# Screening films with (100) faces for a chosen ionisation energy

Here is a search problem. Which of these 14 films with (100) faces has an ionisation energy of 5.695 eV to within 0.200 eV? We answer it with VASP at the HSE06 level, one candidate after another. The atomic positions and cell shapes were taken from a relaxation with PBEsol. From earlier calculations we already know the band gap of every candidate:

```
candidate      crystal structure                     film  band gap (eV)
GaPO4(100)                   I-4                    4.9 Å            4.9
BaTe3(100)               P-42_1m                    7.9 Å            1.7
Zn2NCl(100)               Pna2_1                    9.1 Å            3.1
GeO2(100)               P4_32_12                    7.5 Å            4.5
Ba2SrS3(100)                   –  11 Å, Ba at the surface            2.7
In2CuPS2(100)              I-4m2                    8.0 Å            0.8
SnO2(100)                 rutile                   11.9 Å            2.9
TiO2(100)                   Pbcn                    9.1 Å            4.0
BaBiBrO2(100)               I4mm                    6.1 Å            2.5
KLaTiO4(100)              P4/nmm                    9.5 Å            4.1
Al2GaAs3(100)              I-4m2                   10.1 Å            1.4
Ga4InAs5(100)                I-4                    9.1 Å            1.3
Ga3Sb2As(100)              I-4m2                    4.2 Å            1.5
PbSnS2(100)                 C2/m                    8.2 Å            1.5
```

Earlier results for films with (100) faces show that those with a larger band gap mostly have a higher ionisation energy. We use this to guide the choice.

Our first calculation is for Ga4InAs5(100), and it gives an ionisation energy of 5.282 eV. This is too low, so a crystal with a larger band gap is chosen next: BaTe3(100), with a band gap of 1.7 eV. It gives 5.685 eV. That matches the target of 5.695 eV, so the search ends with this crystal.